Reaching a wanted volume per atom in ReW3Se4S4 (P3m1): a scan of the biaxial strain in the (0001) plane

Calculations with r2SCAN+D3(BJ) in VASP are used to find the biaxial strain in the (0001) plane at which ReW3Se4S4 (P3m1) has a volume per atom of 19.699 Å³, to within 0.050 Å³. At settings other than -2, -1, 0, +1 and +2 %, no runs could be done.

The search begins at 0 %, and the result there is 19.132 Å³.

Up to this point the value was too low. It is known that stretching a crystal usually gives it more volume, so the search moved to +2 % and obtained 19.691 Å³.

This meets the target within the tolerance, which ended the search.